Finding a target minimum direct gap among crystals that contain oxygen

This search looked among 12 crystals that contain oxygen for one with a minimum direct gap of 1.396 eV, within 0.100 eV. Candidates were calculated one after another using WC in Quantum ESPRESSO. Values of the formation energy were available from earlier calculations for all candidates. They are collected in the table below.

```
candidate	formation energy (eV/atom)
LiTaO3 (Cmcm)	-2.57
BaTiO3 (cubic perovskite)	-3.21
In2MoO6 (P4_2/mnm)	-1.73
YAlCO (P6_3mc)	-1.71
La2ScAlO6 (R-3)	-3.49
YGaCO (P6_3mc)	-1.40
AgPO3 (R3m)	-1.19
HfSnO4 (P4/mmm)	-2.45
LaYAl2O6 (R32)	-3.39
La2AlInO6 (R-3)	-2.95
K2BaGeO4 (I-4)	-1.99
WO3 (P4/nmm)	-2.18
```

Among crystals that contain oxygen, a higher formation energy mostly went with a smaller minimum direct gap in earlier results, and the search made use of this. The search began with La2AlInO6, whose minimum direct gap came out as 4.266 eV. The value exceeded the target, so the search moved to a higher formation energy, taking YGaCO (-1.40 eV/atom). It gave 2.535 eV. To bring the value down, a higher formation energy was needed. AgPO3, with a formation energy of -1.19 eV/atom, came next and gave 1.363 eV. This was the crystal that had been looked for, and the search ended after three runs.